## Search among crystals of space group P-6m2 for a prescribed volume per atom

Among 12 crystals of space group P-6m2, one with a volume per atom of 15.815 Å³, within 0.300 Å³, is sought. The volume per atom is calculated for one candidate at a time at the PET-OMat-S level with UPET. For every candidate, the mean atomic mass is already available and is listed below.

| candidate | mean atomic mass (u) |
|---|---|
| Ti2TaSiC2 | 55 |
| ZrCo6Si2Pb4 | 102 |
| V6BiSb | 80 |
| GaFe6Sn | 65 |
| TiVMo2N4 | 43 |
| VWN2 | 66 |
| InCu2Ag3 | 94 |
| Al2GaInO6 | 33 |
| ScGaN2 | 36 |
| In2CoNiCu2 | 79 |
| Cd3Te2Se | 112 |
| AlWC2 | 59 |

For crystals of space group P-6m2, it is known from earlier results that the volume per atom is mostly larger where the mean atomic mass is higher. This relation is applied when candidates are chosen.

Cd3Te2Se is calculated first and gives 27.445 Å³.

The value exceeds the target, so a candidate with a lower mean atomic mass is chosen. For Ti2TaSiC2 (55 u), 12.389 Å³ is obtained.

The target is estimated at a mean atomic mass of about 68 u by a straight line through the last two points, and VWN2, with 66 u, is the closest remaining choice. It gives 9.555 Å³.

Against the rule of thumb, VWN2 gives a value further from the target. The mean atomic mass is therefore not the only relevant factor, and further candidates are examined. A higher mean atomic mass is sought next because the value is too low, and ZrCo6Si2Pb4, with a mean atomic mass of 102 u, gives 15.874 Å³.

This result is within the tolerance, so this crystal was identified as the one sought.